Finding the share of Pt replaced by Co that gives FeNi2Pt (Pm) a desired maximum atomic spin moment

Calculations with r2SCAN in VASP 6.6.1 are used to determine the share of Pt replaced by Co at which FeNi2Pt (Pm) reaches a maximum atomic spin moment of 3.132 μB, allowing a deviation of 0.010 μB. Calculations are available only at 0, 33.3, 66.7 and 100 %, so the answer can be given only in terms of these settings.

At 0 %, the initial run produces 3.259 μB.

The opening run used a setting at the limit of the range, and its value turned out to be too high. This left only one side of the range open, so the search moved on to 33.3 %, where the value was 3.136 μB.

This lies within the tolerance of the target, and the search therefore ends here.